Runs with PBEsol in Quantum ESPRESSO are used to find the pressure at which HfTiVN3 (P3m1) reaches a lattice parameter c of 7.30 Å. A deviation of up to 0.01 Å is accepted. Calculations can be done for 0, 4, 8 and 16 GPa and for no other setting.

First run: at 4 GPa, the value is 7.27 Å.

So far the result is too low. Since pressure usually shortens the lattice parameters, the next run uses 0 GPa. The result is 7.30 Å. This is close enough to the target of 7.30 Å. The search is complete.